## Tuning the volume per atom of SiC (P3m1) through the pressure

We searched for the pressure that gave SiC (P3m1) a volume per atom of 10.062 Å³, within 0.030 Å³. The calculations used PBE in VASP. The available settings were 0, 5, 10 and 15 GPa. No others could be used.

We started at 0 GPa. The result was 10.496 Å³. We had a value that was too high. The physics was clear: pressure lowers the volume per atom. So 5 GPa came next. Its result was 10.263 Å³. We drew a straight line through the last two results. It hit the target near 9.3 GPa. We ran the closest setting, 10 GPa, and got 10.052 Å³. This was within the tolerance. The search stopped.